How to set the biaxial strain in its plane so that ReWSe4 (single layer) reaches a chosen work function

We want the biaxial strain in its plane at which ReWSe4 (single layer) has a work function of 5.04 eV, give or take 0.01 eV. The runs below use r2SCAN+rVV10 in VASP 6.6.1. Before these calculations, the structures had been relaxed with a different method, r2SCAN. Only the following settings are available for the runs: 0, +1.2, +2.4 and +3.6 %.

The run at +3.6 % is the starting point, and it yields 5.09 eV.

Too high on the first try, and that try was already at one end of the range. So the remaining candidates all lie on one side, and the next run uses +1.2 %, giving 4.98 eV.

From the last two results, a straight line hits the target at roughly +2.5 %. The nearest setting, +2.4 %, gives 5.04 eV.

The result is within the tolerance around the target, which ends the search after three runs.